The aim is to find the pressure at which Ge7TeSe6 (C2/m) has a lattice parameter b of 3.872 Å, within 0.004 Å. Each run is an LDA calculation in CP2K 2026.2. Only 0, 1.5, 3 and 4.5 GPa are possible as settings for the runs.

At 0 GPa, the first value is 3.946 Å. So far the result is too high. It is known that pressure usually shortens the lattice parameters. This points to 3 GPa as the next setting, which gives 3.893 Å. Drawing a straight line through the last two results puts the target near 4.2 GPa. The next run is at 4.5 GPa, the nearest setting available, and gives 3.871 Å. This is within the tolerance, and the search ends after three runs.